For HfWN2 (P-6), the formation energy depends on the share of W replaced by Mo. The aim is a formation energy of -1.0189 eV/atom, within 0.0020 eV/atom. We calculate it with PBE in VASP. Runs are possible at 0, 33.3, 66.7 and 100 %, and at no other setting.

A first calculation at 100 % yields -1.0538 eV/atom. The value from the first run is too low. That run used the outermost setting, so nothing lies further in that direction. We therefore turn to 66.7 %, and obtain -1.0497 eV/atom. This moved toward the target but stopped short. A run further along, at 0 %, gives -1.0184 eV/atom. The result is close enough to -1.0189 eV/atom. The search is complete after three runs. An interpolation between the runs places the exact value of -1.0189 eV/atom at about 1.1 %.